Which of the crystals that contain aluminium reaches a chosen minimum direct gap

Which of 9 crystals that contain aluminium has a minimum direct gap of 1.5 eV, within 0.1 eV? We calculate the minimum direct gap with PBE in VASP, one candidate at a time. Previous calculations provide the volume per atom of all candidates, and the following table summarizes them.

```
candidate          volume per atom (Å³)
Al3Ga4As7 (R3m)                    23.7
AlGa2In3N6 (P31m)                  13.7
TaAl3O7 (Cmmm)                     10.7
Al2AsP (P2_1/m)                    22.9
Ga3AlAs4 (Pmm2)                    23.7
SrZrAl2O6 (I-42m)                  10.4
HfAl2CdO6 (P-3m1)                  11.5
Ti2VAlO8 (I-4)                      9.6
Al5Sb4P (R3m)                      28.3
```

The choice of the next candidate follows a trend seen in earlier results for crystals that contain aluminium: a larger volume per atom mostly comes with a smaller minimum direct gap. For Al5Sb4P, our first candidate, the calculation yields 0.2 eV. This result is too low, so we turn to a crystal with a smaller volume per atom: AlGa2In3N6, whose volume per atom is 13.7 Å³. It gives 0.5 eV. The value lies below the target. We therefore choose Ti2VAlO8, with a smaller volume per atom of 9.6 Å³, and obtain 1.5 eV. The result meets the target of 1.5 eV, so this crystal is the one sought.